### Crystals of space group R3m and the search for a wanted elastic constant C33

The task is to find, among 11 crystals of space group R3m, a crystal with an elastic constant C33 of 170 GPa within 9 GPa. We use SevenNet-0 in SevenNet and treat the candidates one by one.

The following table gives, for every candidate, the mean nearest-neighbour distance known from earlier calculations.

| candidate | mean nearest-neighbour distance (Å) |
|---|---|
| CaTiO2F2 | 2.082 |
| MgSnAs2 | 2.621 |
| Ba3Na2Sr3 | 4.072 |
| CaPt3PbO8 | 2.103 |
| Ga5SbP2N2 | 2.170 |
| Sc2Al3In2N7 | 2.166 |
| GeSn2N4 | 2.036 |
| Al2GaIn2P5 | 2.418 |
| InB3Sb2P2 | 2.122 |
| ZnNiTe2 | 2.526 |
| Ti5Pt5Si2Ge3 | 2.559 |

The choice of the next candidate follows a trend seen in earlier results for crystals of space group R3m: a larger mean nearest-neighbour distance mostly comes with a lower elastic constant C33.

The first candidate is GeSn2N4, and its elastic constant C33 comes out as 297 GPa.

We are above the target and move to MgSnAs2, whose mean nearest-neighbour distance of 2.621 Å is larger. This gives 62 GPa.

From a linear estimate through the last two points, the target requires a mean nearest-neighbour distance near 2.352 Å. The nearest remaining candidate is Al2GaIn2P5, at 2.418 Å, which gives 120 GPa.

A linear estimate from the last two results places the target near a mean nearest-neighbour distance of 2.243 Å. We take Ga5SbP2N2, the closest of those left at 2.170 Å, and obtain 89 GPa.

Against the rule of thumb, the result for Ga5SbP2N2 moves away from the target. The mean nearest-neighbour distance is thus only part of the picture, and we go on. We are below the target and move to CaTiO2F2, whose mean nearest-neighbour distance of 2.082 Å is smaller. This gives 164 GPa.

This is the crystal the search looks for, and the search ends after five runs.